The question is which of 16 crystals of four elements has a longitudinal speed of sound of 6.0 km/s, within 0.1 km/s. I calculate the longitudinal speed of sound with SevenNet-l3i5+D3(BJ) in SevenNet, one candidate at a time.

The table below lists the volume per atom of each candidate from earlier calculations.

| candidate | volume per atom (Å³) |
|---|---|
| ZrHfGe2O8 (I-4) | 10.5 |
| In2Cu2Se3S (C2) | 23.5 |
| Li4TaNb3O12 (R3) | 10.7 |
| Ba3HfTi2O9 (Amm2) | 13.7 |
| ScTaPb2O6 (Amm2) | 13.9 |
| ScNbPb2O6 (Amm2) | 14.0 |
| MgZn2Cd3Te6 (P3m1) | 32.3 |
| Ba2Zr2Ti3O12 (R-3) | 12.8 |
| K2AgAuO4 (P-1) | 15.6 |
| Ca2HfSnO6 (P2_1/c) | 12.7 |
| ScVPb2O6 (Amm2) | 13.6 |
| Ca8Bi3AsO2 (Amm2) | 25.2 |
| Al2GaInO6 (R3) | 9.8 |
| Sc2TaNbO8 (Cm) | 13.9 |
| Al3InP2O10 (P1) | 10.4 |
| HfZn2SiO6 (R3) | 10.1 |

Earlier results for crystals of four elements show that those with a larger volume per atom mostly have a lower longitudinal speed of sound. This relation guides the choice among the candidates.

The first calculation, for Al2GaInO6, gives a longitudinal speed of sound of 7.7 km/s.

The value lies above the target, which points to a larger volume per atom. The next candidate is K2AgAuO4, with 15.6 Å³, and it yields 3.8 km/s.

A linear estimate from the last two results points to a volume per atom near 12.3 Å³. The closest remaining crystal is Ca2HfSnO6, at 12.7 Å³, which gives 6.6 km/s.

From the last two runs, a straight line reaches the target at a volume per atom of about 13.3 Å³. I took ScVPb2O6 (13.6 Å³), the nearest one left, and got 4.1 km/s.

Since the result is below the target, I picked a crystal with a smaller volume per atom: Ba2Zr2Ti3O12, at 12.8 Å³. It gives 6.0 km/s.

The result meets the target value 6.0 km/s, so this is the crystal I was looking for.